To find the biaxial strain in the (0001) plane at which the density of Co3Au3Sn2 (P-6m2) comes to 12.73 g/cm³, give or take 0.03 g/cm³, I did a series of PET-OMat-S runs in UPET. Runs are possible at -1.5, 0, +1.5 and +3 % and at no other settings.

I began with -1.5 % and got 12.89 g/cm³.

The result so far is too high. Since stretching a crystal usually lowers its density, I moved to +1.5 %, which gives 12.54 g/cm³.

From a linear estimate over the last two runs, the target should be near -0.1 %. The nearest setting I can use is 0 %: 12.72 g/cm³.

This meets the target of 12.73 g/cm³ within the tolerance, and I stopped after three runs.